I want to find, among 9 crystals that contain nitrogen, one with a density of states near the Fermi level of 0.49 states/eV per atom within 0.01 states/eV per atom. Each candidate is calculated separately with PBE+rVV10L in VASP 6.6.1. For each candidate I already know the mean nearest-neighbour distance from earlier calculations:

\begin{tabular}{lr}
\hline
candidate & mean nearest-neighbour distance (Å) \\
\hline
NbN (NiAs type) & 2.22 \\
HfRu2N3 (P-3m1) & 2.16 \\
NbN (rock salt) & 2.20 \\
HfMo2N3 (P-3m1) & 2.18 \\
CdNi3N (Pm-3m) & 2.08 \\
HfNbCN (P4/mmm) & 2.25 \\
ZrN (NiAs type) & 2.29 \\
TiN (rock salt) & 2.12 \\
Hf2CrN3 (P-3m1) & 2.18 \\
\hline
\end{tabular}

Among crystals that contain nitrogen, a larger mean nearest-neighbour distance has mostly gone with a lower density of states near the Fermi level in earlier results, and this guides my choice.

The first candidate is HfRu2N3. Its density of states near the Fermi level is 0.64 states/eV per atom.

Too high. I move to a larger mean nearest-neighbour distance and choose NbN (NiAs type) (2.22 Å), which gives 0.21 states/eV per atom.

Too low. I move to a smaller mean nearest-neighbour distance and choose HfMo2N3 (2.18 Å), which gives 0.50 states/eV per atom.

With this I have found the crystal for the target of 0.49 states/eV per atom after three runs.